# Which of the crystals of space group I-4m2 has the desired estimated Vickers hardness

The aim of this search is to find which of 9 crystals of space group I-4m2 has an estimated Vickers hardness of 6.4 GPa, within 0.1 GPa. The estimated Vickers hardness is calculated with PBEsol in Quantum ESPRESSO for one candidate at a time.

Earlier calculations provide the formation energy of each candidate, and the table below summarises them.

```
candidate,formation energy (eV/atom)
Ga2InSb3,-0.0915
Al2GaP3,-0.5165
Al5As3P2,-0.4873
In2BP3,0.0520
In3AsP2,-0.1989
Ga2BSbAs2,0.0850
GaIn2As3,-0.2164
Ga2BP3,-0.2256
Al3P2N,-0.6594
```

For crystals of space group I-4m2, it is known from earlier results that the formation energy and the estimated Vickers hardness mostly move in opposite directions: those with a higher formation energy tend to have a lower estimated Vickers hardness. This served as a guide in choosing.

The search begins with Ga2InSb3, for which the calculation gives 3.9 GPa. The value falls short of the target, and the search therefore moves to a lower formation energy. For Al2GaP3, with a formation energy of −0.5165 eV/atom, the result is 7.3 GPa. A straight line through the last two results puts the target at a formation energy of about −0.4040 eV/atom. Of the remaining candidates, Al5As3P2 comes nearest, with −0.4873 eV/atom, and it gives 6.3 GPa. This crystal therefore meets the target of 6.4 GPa, and no further candidates need to be examined.